This section searches 9 crystals of space group R3m for one with a longitudinal speed of sound of 5.43 km/s, within 0.10 km/s, calculating one candidate at a time with HSE06 in the unnamed plane-wave code.

Earlier calculations give the following values of mean nearest-neighbour distance for the candidates.

```
candidate,mean nearest-neighbour distance (Å)
ZnSe,2.4682
BiSb7,2.9133
MgTe,2.7981
Ti7TaC4,2.0862
CdTe,2.8414
ZnTe,2.6601
GaIn3Sb2P2,2.5778
ZnS,2.3489
Ti7NbC4,2.0876
```

For crystals of space group R3m, earlier results point to a trend: a larger mean nearest-neighbour distance mostly comes with a lower longitudinal speed of sound. The choice of candidates follows it. Starting with BiSb7, the calculation gives 3.15 km/s. Since the result is too low, the next candidate has a smaller mean nearest-neighbour distance. ZnSe, with 2.4682 Å, gives 4.41 km/s. Next is Ti7NbC4, with a mean nearest-neighbour distance of 2.0876 Å, closest among the remaining candidates to the estimate of 2.1079 Å from a straight line through the last two results. It gives 7.20 km/s. A straight line through the last two results puts the target at a mean nearest-neighbour distance of about 2.3291 Å. Of the candidates left, ZnS comes nearest (2.3489 Å), and it gives 5.45 km/s. This is the crystal that was looked for, and the search ends here.